Identification of a crystal with a given density among crystals of space group P4_2/mnm

Calculations with PET-OMAD-S in UPET 0.3.1 are used to find, among 14 crystals of space group P4_2/mnm, one with a density of 4.252 g/cm³ within 0.300 g/cm³. Each calculation treats a single candidate.

The following table lists the candidates together with the mean atomic mass of each, already known.

| candidate | mean atomic mass (u) |
|---|---|
| HgS | 116 |
| Ga3Fe | 66 |
| GaSb | 96 |
| Ga3Ru | 78 |
| BaO | 77 |
| V2MoS6 | 43 |
| MgS | 28 |
| Ta2Al | 130 |
| TiO2 | 27 |
| MgO | 20 |
| MgTe | 76 |
| MgSe | 52 |
| WO2 | 72 |
| WS2 | 83 |

In earlier results for crystals of space group P4_2/mnm, the mean atomic mass and the density mostly rise together, a higher mean atomic mass corresponding to a higher density. This trend directs the search.

For HgS, the first candidate, the calculation gives 7.261 g/cm³.

This is too high, so a crystal with a lower mean atomic mass is taken next: WS2, with a mean atomic mass of 83 u. It gives 7.611 g/cm³.

Against the expected tendency, WS2 lies further from the target than the previous candidate. The mean atomic mass is thus not the only factor, and the search goes on. Since the value is too high, the search moves to a lower mean atomic mass and takes V2MoS6 (43 u), which yields 4.259 g/cm³.

This crystal is therefore the one sought, and the search ends.